### Finding the biaxial strain in the (001) plane that gives CsSnI2Cl (Pmmm) a chosen volume per atom

Here we search for the biaxial strain in the (001) plane that gives CsSnI2Cl (Pmmm) a volume per atom of 40.96 Å³, to within 0.04 Å³. The calculations are done with PBEsol, using VASP. We cannot choose any setting we like here. The only ones we can run are -0.5, 0, +0.5 and +1 %.

To start, we run the calculation at 0 %. It gives 40.72 Å³. At this point the result is too low. Here a basic fact helps us: stretching a crystal usually gives it more volume. Following it, we choose +1 % for the next run and obtain 41.24 Å³. A straight line through the last two runs reaches the target at about +0.46 %. The nearest setting available is +0.5 %, and it gives 40.98 Å³. Because this is within the tolerance, the search is finished after three runs.

For reference, here are all the runs from this example, listed in the order they were made.

```json
[
  {"strain (%)": 0, "volume per atom (Å³)": 40.72},
  {"strain (%)": 1, "volume per atom (Å³)": 41.24},
  {"strain (%)": 0.5, "volume per atom (Å³)": 40.98}
]
```